Searching among crystals of space group P4/nmm for a given transverse speed of sound

This section searches 14 crystals of space group P4/nmm for a transverse speed of sound of 3.53 km/s, with a tolerance of 0.10 km/s. The transverse speed of sound is calculated for each candidate in turn, with PET-MAD-S 1.6 in UPET 0.3.1. The table below lists the mean nearest-neighbour distance of every candidate, taken from earlier calculations.

```
candidate  mean nearest-neighbour distance (Å)
SrAgSeBr                                2.9292
CaCuAs                                  2.7066
CsZnBi                                  3.1877
CsRbSCl6                                2.5979
MoSiAs                                  2.5472
TiNbN2                                  2.1172
HfSiSe                                  2.6688
ZrSiO                                   2.2419
BaZnPdSb2                               2.9177
WSe3                                    2.3356
ZrWN                                    2.2445
ThCu2Ge2                                2.5741
WSiAs                                   2.5649
SrAgHSe                                 2.6452
```

In earlier results for crystals of space group P4/nmm, mean nearest-neighbour distance and transverse speed of sound have mostly moved in opposite directions, a larger mean nearest-neighbour distance going with a lower transverse speed of sound. This helps decide which candidate to try.

The search starts with MoSiAs, whose transverse speed of sound comes out as 3.79 km/s.

To bring the value down, a crystal with a larger mean nearest-neighbour distance is chosen: SrAgHSe, at 2.6452 Å. It gives 2.08 km/s.

A straight line through the last two results puts the target at a mean nearest-neighbour distance of about 2.5621 Å. Among the crystals left, WSiAs comes nearest, at 2.5649 Å, and gives 2.83 km/s.

The search ended without a match. Judging by the results so far and the rule that guided the search, the wanted crystal should have a mean nearest-neighbour distance between 2.5472 Å and 2.5649 Å, but none of the untried candidates falls in that range. The closest result was that of MoSiAs, at 3.79 km/s.